### Target volume per atom for PbO (Pbcm): a search over the strain along [010] under uniaxial stress

I looked for the strain along [010] under uniaxial stress at which the volume per atom of PbO (Pbcm) reaches 20.075 Å³, within 0.020 Å³, by calculating it with optB88-vdW in SIESTA. Only -1, 0, +1 and +2 % can be used as settings.

The first run, at 0 %, gives 19.872 Å³.

At this point the result was too low. It is known that stretching a crystal usually gives it more volume, so the next run used +2 % and gave 20.075 Å³. The value is within the tolerance, so the search was complete after two runs.